A formation energy of −0.83 eV/atom, within 0.10 eV/atom, is wanted from one of 14 crystals that contain magnesium. Calculations with PBEsol in Quantum ESPRESSO 7.5 test the candidates one after another. The volume per atom of every candidate is known from earlier calculations. The table lists them.

```
candidate,structure,volume per atom (Å³)
MgZn3S4,P3m1,20.0
Ba2MgWSe6,Fm-3m,25.9
MgZnH2F2,Cmmm,10.4
MgPb2S3,Immm,23.0
MgCdNF,P3m1,15.3
MgZn5S6,P3m1,19.7
MgCdAg2,Heusler,17.8
MgO,wurtzite,11.9
BaMgZrTiO6,F-43m,12.9
Mg3ZnO4,Pmm2,11.1
MgGa6Ir6,P6/mmm,15.6
MgWO4,Cmcm,13.2
Mg3Cu5,C222,13.7
Mg2Ge3,C2/m,19.0
```

Earlier results for crystals that contain magnesium link the two properties: a larger volume per atom usually means a higher formation energy. We use this to choose.

1. MgWO4 is tried first. Its formation energy is −2.41 eV/atom.
2. Since the value is too low, the next candidate has a larger volume per atom. That is MgZn3S4, with 20.0 Å³. Its result is −0.96 eV/atom.
3. This lies below the target. We move to a larger volume per atom and pick MgPb2S3 (23.0 Å³). It gives −0.82 eV/atom.

So this crystal is the one. The search took three runs.